# Finding the biaxial strain in the (001) plane that gives Pb2SeS (P4/mmm) a chosen density

Using PET-MAD-S 1.6 in UPET 0.3.1, I searched for the biaxial strain in the (001) plane at which Pb2SeS (P4/mmm) has a density of 7.609 g/cm³, with a tolerance of 0.030 g/cm³. Only a fixed set of settings was available for the calculations, namely -2.4, -1.2, 0, +1.2 and +2.4 %, so the answer has to be one of these.

At 0 %, the first calculation gives 7.745 g/cm³. It is known that stretching a crystal usually lowers its density. As the result up to this point was too high, this pointed towards +1.2 %, which gave 7.589 g/cm³. As this falls within the tolerance, no further runs were needed. Interpolation between the runs places exactly 7.609 g/cm³ at about +1.05 %.